### Data on crystals that contain silver: selection by shear modulus

Sought: a crystal among 10 crystals that contain silver whose shear modulus is 15.75 GPa, within 3.00 GPa. The shear modulus is obtained with LDA in Quantum ESPRESSO, for one candidate at a time.

For each candidate, the volume per atom had already been calculated. These values are collected in the table below.

| candidate | structure | volume per atom (Å³) |
|---|---|---|
| AlInAg2Te4 | I-4 | 30.558 |
| RbAgF3 | cubic perovskite | 15.473 |
| NaAgCl2 | P4/mmm | 19.630 |
| TaAgO3 | cubic perovskite | 11.917 |
| LiAg2Ge | Heusler | 15.032 |
| AgCl | rock salt | 19.140 |
| TiInAg2 | Heusler | 16.893 |
| AgMo3 | Cu3Au type | 15.057 |
| Sc4Cu3Ag | Im-3m | 16.631 |
| Ag3AuS2 | R32 | 21.761 |

In the earlier results for crystals that contain silver, the shear modulus was mostly lower for crystals whose volume per atom is larger. This trend guided the order in which candidates were examined. The first candidate is RbAgF3, and its shear modulus comes out as 21.97 GPa. Since the value is too high, a candidate with a larger volume per atom is chosen. Sc4Cu3Ag (16.631 Å³) gives 41.02 GPa. For Sc4Cu3Ag, the value moves away from the target, which shows that the volume per atom is not the only factor. The search is continued nonetheless. A crystal with a larger volume per atom is required, as the last value is too high. NaAgCl2, whose volume per atom is 19.630 Å³, yields 14.90 GPa. The target 15.75 GPa is thereby met, so this crystal was taken as the one looked for.